Question: at which pressure does the mean nearest-neighbour distance of Sn (I4_1/amd) reach 2.9542 Å, within 0.0060 Å? I answer it with PET-MAD-S 1.6 calculations in UPET. My calculations are restricted to 0, 2, 4, 6 and 8 GPa, so the answer has to come from those runs.

At 0 GPa the first run gives 3.0452 Å.

The last result is too high, and pressure usually brings the atoms closer together. I therefore chose 2 GPa as the next setting. Result: 3.0086 Å.

Closer, but not there yet. I go on to 4 GPa, which gives 2.9780 Å.

The linear estimate from the last two runs is about 5.6 GPa. Nearest setting available: 6 GPa. Result: 2.9520 Å.

That is inside the tolerance, and I need no further runs.